Screening crystals of space group P1 for a specified band gap

For 11 crystals of space group P1, the aim was to find one with a band gap of 0.573 eV, within 0.100 eV. The band gap was obtained one candidate at a time, with PBEsol in VASP. Earlier calculations have already provided the volume per atom of every candidate. These values are listed here:

| candidate | volume per atom (Å³) |
|---|---|
| Mg2Ag4Ge2Te7S | 29.64 |
| AlIn3P2O10 | 12.35 |
| Zn2Si2SbAsP2 | 21.26 |
| Y2TaNbO8 | 11.73 |
| Si22GeSn | 20.65 |
| MgZnSiGeN4 | 10.99 |
| Mg4Si3GeN8 | 10.92 |
| AlGa2In3As6 | 25.34 |
| Zr2HfSi3N8 | 11.59 |
| La9Pd2Pt4 | 26.70 |
| Al5SbAs2P2 | 22.99 |

Earlier results for crystals of space group P1 show that those with a larger volume per atom mostly have a smaller band gap, and this was used to guide the choice of candidates.

The first candidate taken was MgZnSiGeN4, and its band gap came out as 2.945 eV. To bring the result down, Al5SbAs2P2 was taken next, as its volume per atom of 22.99 Å³ is larger. It gave 1.144 eV. A straight line through the last two results puts the target at a volume per atom of about 26.79 Å³. Of the candidates left, La9Pd2Pt4 comes nearest (26.70 Å³), and it gave 0.000 eV. From a straight line through the last two results, a volume per atom of about 24.84 Å³ would be needed. AlGa2In3As6, with 25.34 Å³, is the closest of those left and gave 0.156 eV. The search has been stopped without a match. From the results so far and the rule that guided the search, the wanted crystal should have a volume per atom between 22.99 Å³ and 25.34 Å³, but none of the untried candidates falls in that range. The closest result was that of AlGa2In3As6, with 0.156 eV.